Aim: among 13 crystals that contain gallium, find one with a formation energy of −0.45 eV/atom, within 0.08 eV/atom. Candidates are calculated one by one with PBEsol in VASP.

The mean nearest-neighbour distance of every candidate is already known from earlier calculations. The values are these.

<table>
<tr><th>candidate</th><th>mean nearest-neighbour distance (Å)</th></tr>
<tr><td>NbGaF8 (Cmmm)</td><td>1.85</td></tr>
<tr><td>GaInS2 (P4/mmm)</td><td>2.69</td></tr>
<tr><td>YGa2BN4 (Pm)</td><td>1.79</td></tr>
<tr><td>GaIn3As4 (Pm)</td><td>2.55</td></tr>
<tr><td>V4AlGaBi2O16 (P1)</td><td>1.81</td></tr>
<tr><td>Ga2Pt (P4/mmm)</td><td>2.59</td></tr>
<tr><td>Sc3Al2GaN6 (Amm2)</td><td>1.97</td></tr>
<tr><td>MgGaSe2I (P2/m)</td><td>2.62</td></tr>
<tr><td>GaIn3O6 (R-3)</td><td>2.06</td></tr>
<tr><td>Sc2AlGaS5O (Cm)</td><td>2.24</td></tr>
<tr><td>Ga3InAs2N2 (P3m1)</td><td>2.16</td></tr>
<tr><td>ScGaIn2O6 (P-6m2)</td><td>2.03</td></tr>
<tr><td>AlGa5As2N4 (Cm)</td><td>2.03</td></tr>
</table>

Earlier results suggest a rule for crystals that contain gallium. Those with a larger mean nearest-neighbour distance mostly show a higher formation energy, and the next candidate is picked accordingly.

Starting with Sc3Al2GaN6, the result is −1.43 eV/atom.

That is too low, so next comes a crystal with a larger mean nearest-neighbour distance: Sc2AlGaS5O, at 2.24 Å. It gives −1.57 eV/atom.

Against the rule of thumb, Sc2AlGaS5O ends up further from the target. Clearly mean nearest-neighbour distance is not the only factor. The search goes on. Since the value is too low, MgGaSe2I is chosen for its larger mean nearest-neighbour distance of 2.62 Å. Its result is −0.59 eV/atom.

A straight line through the two latest results meets the target at a mean nearest-neighbour distance of about 2.67 Å. GaInS2 (2.69 Å) is the nearest still untried, and it gives −0.43 eV/atom.

This is the crystal that was looked for, so the search ends here.